Calculations with PBE in CP2K 2026.2 are used to answer one question: at which biaxial strain in the (0001) plane does AlB2 (P6/mmm) reach a minimum optical phonon frequency of 324 cm⁻¹, within 2 cm⁻¹? The choice is restricted. Runs are possible at -4.5, -3, -1.5 and 0 %, and not at values in between.

The first run, at 0 %, gives 291 cm⁻¹. The opening run, at one extreme of the settings, fell short of the target. Because of this, only settings on one side are left. We try −3 % next and obtain 323 cm⁻¹. That is close enough to 324 cm⁻¹, and we can stop here.